### Tuning the band gap of Zn5Se2S3 (R3m) through the shear strain between [11-20] and [1-100]

The question was what shear strain between [11-20] and [1-100] brings the band gap of Zn5Se2S3 (R3m) to 1.433 eV, give or take 0.007 eV. I searched for the answer with LDA in SIESTA. I should mention that the geometries were relaxed beforehand with PBEsol. Runs are possible only at 0, +1.5, +3 and +4.5 %.

I began with 0 %, which gave 1.529 eV. The value from my first run was too high, and that run had used the last setting available in that direction. That left one side only, so I tried +1.5 % and got 1.482 eV. Following a straight line through the last two results, I expected the target near +3.1 %. So I tried +3 %, the nearest setting, and got 1.434 eV. Close enough to the target, so I stopped here.

I have put all of these runs in a table below, in the order they were done.

| strain (%) | band gap (eV) |
|---|---|
| 0 | 1.529 |
| 1.5 | 1.482 |
| 3 | 1.434 |